Target for this series: a density of states near the Fermi level of 0.280 states/eV per atom for CoNi3Si4 (Pm), within 0.005 states/eV per atom, by adjusting the biaxial strain in the (010) plane. Calculations are done with PBE in VASP 6.6.1. The accessible settings are limited to 0, +1.5, +3 and +4.5 %, and the answer is therefore confined to these values.

Starting at +3 %, the calculation yielded 0.333 states/eV per atom. The value exceeds the target, and one run alone does not indicate the direction. A second run at 0 % gave 0.277 states/eV per atom. This result falls within the accepted tolerance around the target of 0.280 states/eV per atom. No further setting was tested.